## Exercise: the strain normal to the plane of Al2SbP (R3m) as a function of the biaxial strain in the (0001) plane

For Al2SbP (R3m), we look for the biaxial strain in the (0001) plane at which the strain normal to the plane comes to 1.09 %, allowing a deviation of 0.10 %. Each run uses PBEsol in VASP. Calculations are available only at the following settings: -2, -1, +1 and +2 %.

At +1 %, the first result is -0.54 %. So far the result is too low. We know that a crystal that is stretched in a plane usually gets thinner across it. Following that, the next run uses -2 % and yields 1.10 %. This is within the tolerance, so the search ends. For exactly 1.09 %, interpolation between the runs gives about -1.98 %.